At which thickness of a hydrogen-capped film with (0001) faces does the ionisation energy of C (P6_3/mmc) reach 3.67 eV, within 0.02 eV? Calculations with LAK in VASP 6.6.1 answer this. The structures used here are not relaxed with the present method but had been relaxed earlier with PBEsol. Calculations are available only at the following settings: 6.2, 10.4, 14.6 and 18.7 Å.

The search starts at 18.7 Å, where the calculation gives 3.17 eV. A value that is too low at the very edge of the range leaves only one side to search. Of the settings on that side, 10.4 Å comes next. It gives 3.36 eV. Continuing in the same direction to 6.2 Å, since the last step fell short, we find 3.66 eV. This is close enough to the target, and no further run is needed.